The pressure at which the density of Ti2TaNbN4 (P2/m) attains 8.988 g/cm³, within 0.020 g/cm³, was located by means of PBE calculations in GPAW. Runs are available at 0, 4, 8 and 12 GPa and at no other settings.

At 0 GPa, the initial run gave a value of 8.667 g/cm³. It is known that pressure raises the density. With the current value too low, the search moved to 4 GPa, where the result was 8.781 g/cm³. The last two results, joined by a straight line, point to about 11.3 GPa. A calculation at the nearest available setting, 12 GPa, gave 8.997 g/cm³. The result is within the tolerance, and no further runs were needed. In total the search took three runs.